**Setting the volume per atom of ZrHf2TiO8 (P-4m2) by adjusting the biaxial strain in the (001) plane**

The aim is to find the biaxial strain in the (001) plane giving ZrHf2TiO8 (P-4m2) a volume per atom of 12.978 Å³, accurate to 0.010 Å³. Each run is an LDA calculation in GPAW. Only the settings 0, +0.8, +1.6 and +2.4 % are available for runs.

At +2.4 %, the first value obtained is 13.219 Å³.

The value so far is too high. Since stretching a crystal usually gives it more volume, the next run moves to +0.8 %, which gives 13.057 Å³.

From a straight line through the last two runs, the target should lie near +0.02 %. A run at 0 %, the nearest setting on offer, gives 12.984 Å³.

That is within the tolerance, and the search is complete.

Summary of runs, earliest first:

```
strain (%),volume per atom (Å³)
2.4,13.219
0.8,13.057
0,12.984
```